Here are 9 crystals that contain lithium. We want one whose Young's modulus comes to 29.0 GPa, within 2.0 GPa. Candidates are calculated one after another with PET-MAD-S 1.6 in UPET 0.3.1.

Earlier calculations already give the volume per atom of each candidate. The table below lists them.

```json
[
  {"candidate": "Li2Al3Ag3", "structure": "Pmmn", "volume per atom (Å³)": 15.98},
  {"candidate": "Li2MgCd", "structure": "P6_3/mmc", "volume per atom (Å³)": 21.04},
  {"candidate": "CaLiIn2", "structure": "F-43m", "volume per atom (Å³)": 23.82},
  {"candidate": "Rb2LiAu3", "structure": "P-3m1", "volume per atom (Å³)": 32.14},
  {"candidate": "Li3AuI4", "structure": "I4/mmm", "volume per atom (Å³)": 27.49},
  {"candidate": "LiScS2", "structure": "P-6m2", "volume per atom (Å³)": 20.92},
  {"candidate": "Li8PH2N", "structure": "I-4", "volume per atom (Å³)": 12.07},
  {"candidate": "Na2LiSc3N3Cl3", "structure": "Cm", "volume per atom (Å³)": 15.48},
  {"candidate": "Cs2LiLaCl6", "structure": "Fm-3m", "volume per atom (Å³)": 30.74}
]
```

Among crystals that contain lithium, a larger volume per atom usually goes with a lower Young's modulus. The search uses this as a guide.

The search opens with Li8PH2N. Its Young's modulus is 45.2 GPa.

The result is too high. The next pick is Na2LiSc3N3Cl3, with a larger volume per atom of 15.48 Å³. It returns 108.9 GPa.

The result for Na2LiSc3N3Cl3 moved away from the target, against the rule of thumb. So the volume per atom is not all that counts. The search goes on. To bring the value down, we try Rb2LiAu3, with a volume per atom of 32.14 Å³, which is larger. It returns 25.1 GPa.

Drawing a straight line through the last two results suggests a volume per atom of about 31.36 Å³. Next is Cs2LiLaCl6, which comes nearest with 30.74 Å³. It returns 28.1 GPa.

Cs2LiLaCl6 meets the target with 28.1 GPa. That took four runs.